# Search among crystals that contain strontium for a crystal with a set elastic constant C44

The question addressed is which of 8 crystals that contain strontium has an elastic constant C44 of 57.61 GPa, within 4.00 GPa. The elastic constant C44 is calculated one candidate at a time with LDA in Quantum ESPRESSO.

For each candidate, the formation energy has been determined in earlier calculations. These values are collected in the table below.

```
candidate         structure  formation energy (eV/atom)
SrTiO3     cubic perovskite                      −3.579
Sr2CaF6               P-3m1                      −4.191
BaSrTi2O6             Fm-3m                      −3.541
SrS               rock salt                      −2.331
SrSe              rock salt                      −2.125
LiSrH3     cubic perovskite                      −0.688
SrIn2H2               P-3m1                      −0.415
SrO               rock salt                      −3.108
```

Among crystals that contain strontium, a higher formation energy has mostly been found together with a lower elastic constant C44 in earlier results. The choice of the next candidate is guided by this.

A first calculation was made for SrS, giving 26.81 GPa. To bring the result up, a candidate with a lower formation energy is needed. The next calculation is for BaSrTi2O6, with a formation energy of −3.541 eV/atom, and gives 126.27 GPa. Drawing a straight line through the last two results gives a formation energy of about −2.706 eV/atom for the target. Among those left, SrO (−3.108 eV/atom) is nearest, and it yielded 55.92 GPa. This is the crystal that was looked for, and no further candidates are examined. In total, three runs were required.